The task is to find which of 9 crystals of space group P-4m2 has a maximum zone-centre phonon frequency without LO shift of 205.6 cm⁻¹, within 20.0 cm⁻¹. The maximum zone-centre phonon frequency without LO shift is calculated for one candidate at a time with r2SCAN+D3(BJ)-ATM in the unnamed code. Values of mean nearest-neighbour distance for each candidate, from earlier calculations, are listed below.

| candidate | mean nearest-neighbour distance (Å) |
|---|---|
| CdZnS2 | 2.39 |
| ZnCdO2 | 2.03 |
| Al3CuP2Se2 | 2.37 |
| YNbO4 | 2.09 |
| ScNbO4 | 2.00 |
| ZnCdTe2 | 2.69 |
| LuNbO4 | 2.06 |
| Al2Ga3InN6 | 1.94 |
| In2SbP | 2.65 |

Among crystals of space group P-4m2, a larger mean nearest-neighbour distance has mostly been found together with a lower maximum zone-centre phonon frequency without LO shift in earlier results. This trend is used to select candidates. First run: Al3CuP2Se2, with a maximum zone-centre phonon frequency without LO shift of 458.9 cm⁻¹. Too high. Moving to a larger mean nearest-neighbour distance, the next run is ZnCdTe2 (mean nearest-neighbour distance 2.69 Å), with a result of 171.4 cm⁻¹. The linear estimate is a mean nearest-neighbour distance of about 2.65 Å. Among the candidates not yet calculated, In2SbP is closest with 2.65 Å. It gives 283.8 cm⁻¹. Search status: closed, no match. Expected mean nearest-neighbour distance of the wanted crystal: 2.65 Å to 2.69 Å, as inferred from the completed runs and the search rule. Untried candidates in this interval: none. Closest result: ZnCdTe2, with 171.4 cm⁻¹.